We searched for the biaxial strain in the (0001) plane that brought the strain normal to the plane of ZrWMo2N4 (P-3m1) to 1.09 %, to within 0.10 %, using PET-OMat-S calculations in UPET 0.3.1. Only a fixed set of settings was available for the simulations: -2.4, -1.2, +1.2 and +2.4 %.

The search began at +1.2 %, which gave -0.71 %. With the current value too low, the search drew on a basic fact: a crystal that is stretched in a plane usually gets thinner across it. Following it, the next run was made at -2.4 % and gave 1.16 %. The value was within the tolerance of the target, which ended the search after two runs. Between the runs, the precise target of 1.09 % corresponded to roughly -2.27 %.